I want to find, among 12 films that contain mercury, one with a band gap of 0.76 eV within 0.05 eV. Each candidate is calculated separately with PBEsol in the unnamed plane-wave code.

From earlier calculations, the candidates have the following mean nearest-neighbour distances.

| candidate | crystal structure | film | mean nearest-neighbour distance (Å) |
|---|---|---|---|
| Zn2CdHg3Se3S3(10-10) | P31m | 12.4 Å | 2.407 |
| Zn3Hg2S5(11-20) | – | 8 Å, S at the surface | 2.331 |
| Hg5Ge3Sn2S5(11-20) | – | 9 Å, Sn at the surface | 2.526 |
| ZnHg4Te4Se(11-20) | R3m | 6.7 Å | 2.672 |
| Be2CdHgS4(11-20) | P3m1 | 7.5 Å | 2.200 |
| Cd3Hg2SeS4(100) | I-4m2 | 8.3 Å | 2.485 |
| KHgAs(11-20) | P6_3/mmc | 9.0 Å | 2.776 |
| Th3Zn4Hg2(11-20) | – | 7 Å, Zn at the surface | 2.837 |
| Zn3Hg3Se4S2(100) | – | 11 Å, S at the surface | 2.396 |
| MgZnHgTe3(100) | Imm2 | 8.9 Å | 2.680 |
| MgHgS2(010) | Cm | 6.2 Å | 2.420 |
| CdHgTeSe(11-20) | R3m | 4.5 Å | 2.620 |

In earlier results for films that contain mercury, the band gap is mostly smaller when the mean nearest-neighbour distance is larger. This tells me which candidate to try.

For CdHgTeSe(11-20), my first candidate, I obtain 1.48 eV.

To bring the value down I need a larger mean nearest-neighbour distance, so I calculate Th3Zn4Hg2(11-20) (2.837 Å) and find 0.00 eV.

Linear estimate: a mean nearest-neighbour distance of about 2.726 Å. Among the remaining crystals MgZnHgTe3(100) is closest, with 2.680 Å, and I find 1.32 eV.

The straight line through the last two results crosses the target at a mean nearest-neighbour distance of about 2.747 Å. I therefore calculate KHgAs(11-20) (2.776 Å), which gives 0.79 eV.

This crystal is the answer, and I need no further candidates.